For GaInP2 (P-4m2), we look for the biaxial strain in the (001) plane that brings the minimum direct gap to 0.89 eV, allowing a deviation of 0.01 eV, and we do so by running revPBE calculations in Elk. All crystal structures had first been relaxed with PBE, and the calculations were then carried out on those structures. The only settings at which we can run the calculation are -2, -1, 0, +1 and +2 %.

At 0 %, the first calculation gives a value of 0.85 eV.

The value is below the target, but from one run alone we cannot tell in which direction to go. A second run at +1 % gives 0.81 eV.

The straight line through the two most recent runs crosses the target at about -1.0 %. Taking the closest available setting, -1 %, we find 0.89 eV.

The result therefore lies close enough to the target of 0.89 eV, and we stop after three runs.